Searching crystals that contain silicon for a chosen effective hole mass

The search is for one of 9 crystals that contain silicon with an effective hole mass of 1.034 mₑ, give or take 0.060 mₑ. Each candidate is calculated in turn with PBEsol in the unnamed code. Previous calculations provide a starting point: the band gap of each candidate, shown here.

```
candidate,band gap (eV)
Zr2TiSiO8 (Cmm2),2.2
MgSiN2 (I-42d),3.4
MgZnSiS4 (Imma),0.4
Si3SnO8 (R3m),3.2
TiSiO4 (I4_1md),1.6
Na2La2Si3O10 (I4/mmm),2.8
CdSiO3 (Imm2),1.6
MgZnSi2Sb2As2 (C2),0.4
Mg2TiSiO6 (R3),3.5
```

Previous results give us a rule of thumb for crystals that contain silicon. When their band gap is larger, their effective hole mass is mostly larger too, and this guides the choice.

The search begins with Mg2TiSiO6, giving 1.704 mₑ. The value lies above the target. A crystal with a smaller band gap should help, so Zr2TiSiO8 (2.2 eV) is next, giving 2.338 mₑ. Contrary to the rule of thumb, Zr2TiSiO8 takes us further from the target. The band gap is clearly not the whole story, but the search continues. Since the value exceeded the target, the next candidate was chosen with a smaller band gap. The calculation for MgZnSiS4 (0.4 eV) yielded 1.038 mₑ. With this result, the search is over: this is the crystal we wanted, found after three runs.